## Tuning the Fermi velocity of CuSbSe2 (R3m) by pressure

The aim is the pressure at which CuSbSe2 (R3m) has a Fermi velocity of 4.000 ×10⁵ m/s, within 0.030 ×10⁵ m/s. Runs with PBE in GPAW are used to find it. Runs are available only at 0, 0.5, 1 and 2 GPa.

At 1 GPa, the first result is 3.729 ×10⁵ m/s.

The value is below the target. To find the direction, a second run is made at 0 GPa, giving 3.312 ×10⁵ m/s.

A linear estimate points to roughly 1.65 GPa, so the next run is at the nearest setting, 2 GPa. It gives 4.009 ×10⁵ m/s.

The value is close enough to the target, so no further run is needed. The search took three runs.